### Adjustment of biaxial strain in the (10-10) plane to reach the required minimum direct gap of Cs2PtC2 (P-3m1)

For Cs2PtC2 (P-3m1), the biaxial strain in the (10-10) plane is varied until the minimum direct gap equals 1.22 eV within 0.01 eV. Each run is a PBE calculation in CP2K. Structural relaxation was done separately, with r2SCAN, prior to these calculations. The accessible settings are limited to -2.25, -1.5, -0.75 and 0 %.

Run 1 at 0 %: 1.25 eV. Result of the first run, made at an extreme setting: too high. This leaves settings on one side only. -1.5 % is run next and gives 1.11 eV. The target lies between the results at -1.5 % and 0 %, so the next run is at -0.75 %, between the two. It gives 1.18 eV. The results for the adjacent settings -0.75 % and 0 % enclose 1.22 eV, yet each lies outside the tolerance. The closest result belongs to 0 % and amounts to 1.25 eV. Joining the two results by a straight line gives an estimate of about -0.32 % for the target.